Selecting one of the crystals that contain lanthanum by its elastic constant C12

Which of 13 crystals that contain lanthanum has an elastic constant C12 of 81 GPa, within 5 GPa? The elastic constant C12 is calculated for one candidate at a time with MACE-MPA-0 in MACE. Earlier calculations give the formation energy of each candidate:

| candidate | formation energy (eV/atom) |
|---|---|
| LaNdB4C4 (P4/m) | -0.4850 |
| LaMg2Mn (P4/mmm) | 0.1428 |
| LaLuAl2O6 (P-3m1) | -3.3293 |
| La2AlBiO6 (R-3) | -2.8359 |
| La2Lu2Y2O9 (P3m1) | -3.6210 |
| La3Al (Cu3Au type) | -0.1855 |
| NaLaO2 (I4_1/amd) | -2.8319 |
| LaIrPb2O6 (R-3) | -1.7065 |
| La2AlGaO6 (R-3) | -3.1493 |
| LaLu2YO6 (P-3m1) | -3.7043 |
| LaYSe3 (P3m1) | -1.8615 |
| La2YAl3O9 (P4/mmm) | -3.4170 |
| LaMoGe3 (P6_3/mmc) | -0.4744 |

The choice follows a trend from earlier results for crystals that contain lanthanum: where the formation energy is higher, the elastic constant C12 is mostly lower.

For LaMg2Mn, the first candidate, the calculated elastic constant C12 is 18 GPa.

The result lies below the target. A crystal with a lower formation energy comes next, LaYSe3 (-1.8615 eV/atom), and gives 54 GPa.

A straight line through the last two results puts the target at a formation energy of about -3.3647 eV/atom. Of the remaining candidates, LaLuAl2O6 comes nearest (-3.3293 eV/atom) and gives 114 GPa.

Drawing a straight line through the last two points gives a formation energy of about -2.5220 eV/atom for the target. NaLaO2, with -2.8319 eV/atom, is the nearest remaining candidate and gives 83 GPa.

With this result, the crystal fits the target of 81 GPa, and no further candidates are needed. The search took four runs.